Using PBEsol in VASP, we searched among 15 silicon-doped crystals for one whose substitution energy is 1.54 eV, allowing a deviation of 0.10 eV, and calculated the candidates one by one.

The table below lists the change in volume per atom of the candidates, taken from calculations carried out earlier.

| candidate | crystal structure | defect | change in volume (%) |
|---|---|---|---|
| Ga4As2PN | I-4 | Si-doped, cell of 32 atoms | 4.11 |
| PdIrGe | P4/nmm | Si-doped, cell of 24 atoms | -0.40 |
| TiRuGe | P4/nmm | Si-doped, cell of 24 atoms | -0.48 |
| Al4GaP5 | I-4 | Si-doped, cell of 30 atoms | 0.88 |
| AlGa2InP4 | P-42m | Si-doped, cell of 32 atoms | -0.67 |
| Sc2AlInN4 | I4/mmm | Si-doped, cell of 32 atoms | 5.19 |
| Al3Ga2In3N8 | P3m1 | Si-doped, cell of 48 atoms | -0.43 |
| Hf3Al2WC2 | P3m1 | Si-doped, cell of 32 atoms | 3.45 |
| Al5GaSb2As4 | Cm | Si-doped, cell of 24 atoms | -0.29 |
| ZrAl2 | P6_3/mmc | Si-doped, cell of 36 atoms | -0.68 |
| Ag3AsS3 | R3c | Si-doped, cell of 28 atoms | -1.84 |
| Al5Ni2 | R-3m | Si-doped, cell of 28 atoms | -0.61 |
| AlGaAu | I-4m2 | Si-doped, +4.5% biaxial strain in the (001) plane, cell of 24 atoms | -0.64 |
| Zr2Ir | I4/mcm | Si-doped, cell of 24 atoms | -1.07 |
| AlGa2P3 | P6_3mc | Si-doped, cell of 36 atoms | 0.60 |

Within silicon-doped crystals, earlier results show the change in volume per atom and the substitution energy rising together for the most part, with a larger change in volume per atom mostly meaning a higher substitution energy, and this informed the order of the search.

1. For Si-doped AlGa2P3, the first candidate, the substitution energy turned out to be 2.33 eV.
2. With the value above the target, we moved to Si-doped Al5GaSb2As4, whose change in volume per atom of -0.29 % is smaller, and found 1.60 eV.

This is the crystal that was sought, so the search ended here after two runs.